### Search among crystals of space group P31m for a wanted estimated Vickers hardness

Calculations with SevenNet-0 in SevenNet were run one candidate at a time to find which of 9 crystals of space group P31m had an estimated Vickers hardness of 3.4 GPa, within 0.1 GPa.

Earlier calculations had given the mean nearest-neighbour distance for every candidate. The values were as follows.

| candidate | mean nearest-neighbour distance (Å) |
|---|---|
| In6SbAs2P3 | 2.62 |
| Al3In3SbAs3P2 | 2.51 |
| Al3GaIn2P6 | 2.41 |
| In6Sb2AsP3 | 2.64 |
| Al3GaIn2P5N | 2.25 |
| Al3In3Sb2As3P | 2.54 |
| Al5GaAs3P3 | 2.41 |
| GaIn5As2N4 | 2.22 |
| Al5GaAs2N4 | 2.00 |

We used a trend seen in earlier results for crystals of space group P31m: a larger mean nearest-neighbour distance mostly went with a lower estimated Vickers hardness. We started with Al3GaIn2P6, which gave 4.9 GPa. The result was above the target, and we moved to a larger mean nearest-neighbour distance with In6Sb2AsP3 (2.64 Å), which gave 2.1 GPa. From the last two results, a linear estimate pointed to a mean nearest-neighbour distance of about 2.53 Å. Among the remaining candidates, Al3In3Sb2As3P was closest, with 2.54 Å, and its result was 2.9 GPa. Drawing a straight line through the last two results gave a mean nearest-neighbour distance of about 2.48 Å for the target. We chose Al3In3SbAs3P2, whose mean nearest-neighbour distance of 2.51 Å was nearest among those left, and obtained 3.4 GPa. That result matched 3.4 GPa within the tolerance, so the search stopped after four runs.